### Target shear modulus within crystals that contain aluminium

Sought among 12 crystals that contain aluminium: a shear modulus of 80 GPa, within 3 GPa. Candidates are calculated one at a time with PBEsol in VASP.

Below are the formation energies of all candidates, as calculated earlier.

```
candidate          formation energy (eV/atom)
TiAl2Ir (I-4m2)                         -0.66
Al3Cu (P-3m1)                           -0.03
Al2Ga3SbAs4 (R3m)                       -0.27
AlInO3 (R32)                            -2.32
AlCd2AgS4 (I-42m)                       -0.69
Zn3Al3AsP2S3 (Cm)                       -0.68
ScAl3N4 (Cm)                            -1.51
AlTlAsP (P3m1)                          -0.09
Al2In2Sb3P (Pmm2)                       -0.13
LuScAl2O6 (P-3m1)                       -3.41
AlGaIn4N6 (P3m1)                        -0.29
Al3GaInAs5 (Cm)                         -0.35
```

Earlier results for crystals that contain aluminium show that a higher formation energy mostly goes with a lower shear modulus. This guides the choice of candidates.

The first candidate, Al3GaInAs5, gives 37 GPa.

Since the result falls short, the next pick has a lower formation energy: AlInO3 at -2.32 eV/atom, yielding 90 GPa.

Above the target, so a higher formation energy is tried next. ScAl3N4, at -1.51 eV/atom, gives 81 GPa.

Match found after three runs: this crystal meets 80 GPa within tolerance.